The change in volume per atom of chlorine-doped crystals and the search for a prescribed value

Among 13 chlorine-doped crystals, a crystal is sought whose change in volume per atom is 3.019 %, to within 0.200 %. For this purpose the change in volume per atom is calculated candidate by candidate with PBE using Quantum ESPRESSO 7.5. Values of the distance to the site's neighbours are available from earlier calculations for all candidates and are summarised in the following table.

| candidate | crystal structure | defect | mean distance to neighbours (Å) |
|---|---|---|---|
| MgO | rock salt | Cl-doped, cell of 54 atoms | 2.3755 |
| LaYTa2O8 | P2 | Cl-doped, cell of 24 atoms | 2.4187 |
| MgCd2Te2Se | P3m1 | Cl-doped, cell of 24 atoms | 2.8925 |
| SrS | rock salt | Cl-doped, cell of 32 atoms | 3.1226 |
| LaHO | P4/nmm | Cl-doped, cell of 24 atoms | 2.8114 |
| NaBr | rock salt | Cl-doped, cell of 32 atoms | 2.9257 |
| Ag2O | Pn-3m | Cl-doped, cell of 24 atoms | 2.4601 |
| TaNb2CN2 | P3m1 | Cl-doped, cell of 24 atoms | 2.3755 |
| Nb3S4 | P6_3/m | Cl-doped, cell of 28 atoms | 2.7044 |
| LiScS2 | R-3m | Cl-doped, cell of 28 atoms | 2.7764 |
| Hf2CN | P4/mmm | Cl-doped, cell of 32 atoms | 2.5290 |
| TiN | rock salt | Cl-doped, cell of 32 atoms | 2.3950 |
| Zn5CdO6 | P3m1 | Cl-doped, cell of 36 atoms | 2.4613 |

The choice is guided by a trend seen in earlier results for chlorine-doped crystals: among them, a larger distance to the site's neighbours mostly goes with a smaller change in volume per atom.

The calculation is first performed for Cl-doped MgO, yielding a change in volume per atom of 4.566 %.

A crystal with a larger distance to the site's neighbours is needed because the last value is too high. The choice falls on Cl-doped Hf2CN (distance to the site's neighbours 2.5290 Å), which gives 3.044 %.

This crystal is therefore the one that was sought, and the search ends.